Which of 15 crystals of space group P-4m2 has a minimum direct gap of 0.8 eV, to within 0.1 eV, is determined by calculating one candidate after another with GLLB-SC in GPAW 26.7.0. Structural relaxation was carried out with PBEsol before the calculations reported here. Known values of the mean atomic mass are collected for every candidate in the table below.

| candidate | mean atomic mass (u) |
|---|---|
| ZnCd2HgSe4 | 101 |
| CdZnS2 | 60 |
| MgHgS2 | 72 |
| CuAgCl2 | 61 |
| ZnHgS2 | 83 |
| ZnCd2HgTe4 | 125 |
| ZrHfSe4 | 98 |
| MgZnSe2 | 62 |
| ZnCdSe2 | 84 |
| ScNbO4 | 34 |
| HfTiO4 | 48 |
| ZrGeO4 | 38 |
| GaBAs2 | 58 |
| ScGaN2 | 36 |
| Zr3HfO8 | 48 |

The choice of the next candidate was guided by earlier results for crystals of space group P-4m2, according to which the minimum direct gap mostly falls as the mean atomic mass rises.

For CdZnS2, the first candidate, the minimum direct gap is calculated to be 2.8 eV. This result is too high, so a crystal with a higher mean atomic mass is taken next: ZnCdSe2, with a mean atomic mass of 84 u. It gives 1.7 eV. Assuming a linear relation between the last two points, the target corresponds to a mean atomic mass of roughly 104 u. Among the candidates left, ZnCd2HgSe4 is closest at 101 u, and it yields 0.9 eV. This crystal is thus the one sought, and no further candidates were calculated. In total, three runs were made.